# Search among crystals that contain carbon for a target minimum direct gap

The question addressed was which of 12 crystals that contain carbon would have a minimum direct gap of 2.21 eV with a tolerance of 0.20 eV. Calculations with PW91 in FLEUR were performed on one candidate at a time. Structural relaxation had been carried out separately, with PBEsol, prior to these calculations.

The candidates are listed below together with their mean atomic mass, which was known in advance.

| candidate | structure | mean atomic mass (u) |
|---|---|---|
| CO2 | P4_12_12 | 15 |
| TiC | zinc blende | 30 |
| CO2 | P3_121 | 15 |
| ZrSiC2 | P6_3mc | 36 |
| SiC | P6_3mc | 20 |
| HfSiC2 | P6_3mc | 58 |
| SnC | P6_3mc | 65 |
| Ca6P2TeC | P4/mmm | 44 |
| HfC | zinc blende | 95 |
| Si4SnC5 | I-4 | 29 |
| Ca6TeCN2 | P4/mmm | 41 |
| MgAl2C2 | P-3m1 | 20 |

Earlier results for crystals that contain carbon showed that those with a higher mean atomic mass mostly had a smaller minimum direct gap, and this guided the choice of candidates.

The search began with MgAl2C2, which gave a minimum direct gap of 2.99 eV.

To lower the result, a candidate with a higher mean atomic mass was selected, namely Si4SnC5 (29 u). It gave 2.18 eV.

This result identified the crystal that had been sought, after two runs.